# The share of Ir replaced by Pt required for a target mean nearest-neighbour distance of Ti2Co3Ir3 (R-3m)

For Ti2Co3Ir3 (R-3m), the share of Ir replaced by Pt is sought at which the mean nearest-neighbour distance comes to 2.6447 Å within 0.0010 Å. The runs use MACE-MPA-0 in MACE. Calculations are available only at the following settings: 0, 33.3, 66.7 and 100 %.

Starting at 0 %, the value comes out as 2.6429 Å. Since the first run sat at the edge of the available settings and fell short, the next run uses 33.3 % from the remaining side. The result is 2.6454 Å. The value falls inside the tolerance around the target, 2.6447 Å, and the search ends. Exactly 2.6447 Å would follow at about 24.0 %, by interpolation between the runs.